One at a time, 11 antimony-doped crystals are calculated with rVV10 in the unnamed plane-wave code until one shows a substitution energy of 1.158 eV, within 0.080 eV. Listed below is the change in volume per atom of each candidate, taken from earlier calculations.

| candidate | crystal structure | defect | change in volume (%) |
|---|---|---|---|
| TaNbPdSe6 | Cm | Sb-doped, cell of 45 atoms | 0.393 |
| WMo3Te6Se2 | Imm2 | Sb-doped, cell of 24 atoms | −0.008 |
| Ti2Te2C | I4/mmm | Sb-doped, cell of 25 atoms | −0.189 |
| GeBiTe3 | P-31m | Sb-doped, cell of 30 atoms | −0.793 |
| GeSnBi4Te8 | C2/m | Sb-doped, cell of 28 atoms | −0.767 |
| Sn4Se7S | P3m1 | Sb-doped, cell of 36 atoms | 0.160 |
| TaW3Te4Se4 | P3m1 | Sb-doped, cell of 36 atoms | −0.306 |
| SnPbTeSe2 | R3m | Sb-doped, cell of 35 atoms | −0.035 |
| GaS | P6_3/mmc | Sb-doped, cell of 32 atoms | 2.467 |
| Hf2TaSnS8 | P3m1 | Sb-doped, cell of 48 atoms | 0.745 |
| Al3Ga5Se4S4 | P3m1 | Sb-doped, cell of 48 atoms | 1.681 |

Among antimony-doped crystals, a larger change in volume per atom has mostly gone with a higher substitution energy in earlier results, and this guides the search.

To begin with, Sb-doped Al3Ga5Se4S4 is calculated and yields 2.760 eV.

Next, because the value is too high, comes Sb-doped TaNbPdSe6, whose change in volume per atom of 0.393 % is smaller. Its result is 1.412 eV.

Linear estimation from the last two results suggests a change in volume per atom of about 0.150 %. Nearest among those left is Sb-doped Sn4Se7S, with 0.160 %, which gives 1.183 eV.

Since this is within the tolerance of the target value, this crystal is the one that was looked for, found after three runs.